The task is to find a biaxial strain in the (001) plane for Zn2Cd3Hg3Se8 (Cmm2). At that biaxial strain in the (001) plane, the minimum direct gap should be 0.363 eV, within 0.006 eV. Calculations with r2SCAN in the unnamed plane-wave code answer this. The settings at which a calculation may be performed are restricted to 0, +0.8, +1.6 and +2.4 %.

At 0 %, the first run yields 0.485 eV.

An end setting was tried first, and the value was too high. The remaining settings all lie on one side of it. Next comes +1.6 %, which gives 0.406 eV.

A linear estimate from the last two runs points to about +2.47 %. The run at +2.4 % is the nearest possible. Its value is 0.362 eV.

The target is met within the tolerance. That ends the search after three runs.